# Biaxial strain in the (10-10) plane and the band gap of AlGa5N6 (P3m1)

For AlGa5N6 (P3m1), the question is which biaxial strain in the (10-10) plane gives a band gap of 2.01 eV within 0.01 eV. Each run is a PBEsol calculation in VASP. Structures used here come from an earlier relaxation with PBE. Calculations are available only at -3.6, -2.4, -1.2 and 0 %.

At -3.6 %, the starting point, the result is 2.11 eV.

Because the first run, at the end of the range, gave too high a value, all remaining candidates lie on one side. The next is -1.2 %, with a result of 2.00 eV.

This satisfies the tolerance. No more settings are tried.

The runs, interpolated, place exactly 2.01 eV near -1.42 %.